At which strain along [110] under uniaxial stress does the uniaxial stress of Cu2Au (I4/mmm) reach 0.60 GPa, to within 0.10 GPa? Calculations with PET-MAD-S 1.6 in UPET 0.3.1 are used to find out. Only the settings -1, -0.5, +0.5 and +1 % are available for calculation.

The first run, at −0.5 %, gives −0.49 GPa. As things stand the result is too low. We know that more stretching needs more tensile stress, and this points towards +0.5 %. That setting gives 0.57 GPa. The result falls within the tolerance, so no further runs are needed. In all, two runs were made.